The task is to find the share of Si replaced by Ti that gives HfSiC2 (P3m1) a lattice parameter c of 4.4165 Å. The result may differ from the target by 0.0300 Å. Each run uses LDA in GPAW. Calculations are available only at 0, 33.3, 66.7 and 100 %.

The search starts at 66.7 %. The result is 4.4857 Å.

The first value lies above the target. One run cannot tell which way to move. A second run at 100 % gives 4.4180 Å.

The result falls inside the tolerance. The search is complete.